### Determination of the biaxial strain in the (0001) plane at which Si4PbC5 (R3m) attains a prescribed density

For Si4PbC5 (R3m), the biaxial strain in the (0001) plane is sought at which the density amounts to 5.172 g/cm³, with a tolerance of 0.020 g/cm³. Calculations with PBE in Quantum ESPRESSO serve to find it. The settings open to calculation are restricted to -1.2, 0, +1.2 and +2.4 %.

At 0 %, the first run yields 5.287 g/cm³.
The value obtained so far is too high. Since stretching a crystal usually lowers its density, the next run is made at +2.4 %, which gives 5.069 g/cm³.
A linear estimate from the last two runs places the target at about +1.3 %. The run is therefore made at +1.2 %, the nearest available setting, and yields 5.176 g/cm³.
This is within the tolerance, and the search ends.